**Crystals of three elements and their minimum direct gaps: finding a match**

The goal is a minimum direct gap of 4.144 eV, with a tolerance of 0.200 eV, among 10 crystals of three elements. We work through them one by one with G0W0@PBEsol calculations in VASP. Before these calculations, the crystal structures had already been relaxed with PBE. What we already know for every candidate is the mean atomic mass, listed here.

| candidate | mean atomic mass (u) |
|---|---|
| NbTlC2 (P6_3mc) | 80 |
| Si3SnC4 (P3m1) | 31 |
| HfGeN2 (R-3m) | 70 |
| Sc2GaN3 (P-3m1) | 34 |
| ZrTi3O8 (P-4m2) | 30 |
| GaAl3N4 (P3m1) | 26 |
| CsNbO3 (Amm2) | 55 |
| AlGa2N3 (P-3m1) | 35 |
| Al3BN4 (P3m1) | 18 |
| InAlN2 (P-4m2) | 42 |

We can lean on what is known for crystals of three elements. There, those with a higher mean atomic mass have mostly shown a smaller minimum direct gap, and this guides the choice. The first candidate is CsNbO3, which gives 6.384 eV. Too high. We go to a higher mean atomic mass and take NbTlC2, whose mean atomic mass is 80 u. That gives 0.573 eV. The linear estimate says a mean atomic mass of about 65 u. The best match left is HfGeN2, with 70 u, and it comes out at 1.356 eV. We've now done three runs, and it's worth stepping back. The pattern in the results, together with the search rule, points to a mean atomic mass between 55 u and 70 u. When we check the candidates we haven't run yet, none of them has a value there. So we stop here without a match, and the closest result remains 6.384 eV for CsNbO3.